Finding a target maximum zone-centre phonon frequency without LO shift among crystals that contain tin

Search among 10 crystals that contain tin for a maximum zone-centre phonon frequency without LO shift of 822 cm⁻¹, within 20 cm⁻¹. Each maximum zone-centre phonon frequency without LO shift is calculated separately, with PBE in VASP 6.6.1.

Known beforehand: the mean atomic mass of every candidate.

| candidate | mean atomic mass (u) |
|---|---|
| TiSn3O8 (Immm) | 44 |
| HfPtSn (half-Heusler) | 164 |
| Cd3Sn3Se5S (P3m1) | 93 |
| SnF2 (P4_12_12) | 52 |
| SnO2 (I4_1/amd) | 50 |
| Mg2Sn (antifluorite) | 56 |
| Mg2TiSnO6 (P4mm) | 31 |
| CaTi2SnO6 (Amm2) | 35 |
| Sc2SnPbO6 (R-3) | 51 |
| SnSiO4 (Cc) | 35 |

Among crystals that contain tin, earlier results link the two properties. When the mean atomic mass is higher, the maximum zone-centre phonon frequency without LO shift is mostly lower. The choice follows this.

Start with Mg2Sn. Result: 209 cm⁻¹.

The value falls short. The choice moves to a lower mean atomic mass: Mg2TiSnO6, at 31 u. It gives 827 cm⁻¹.

The tolerance is met, so this is the crystal we wanted.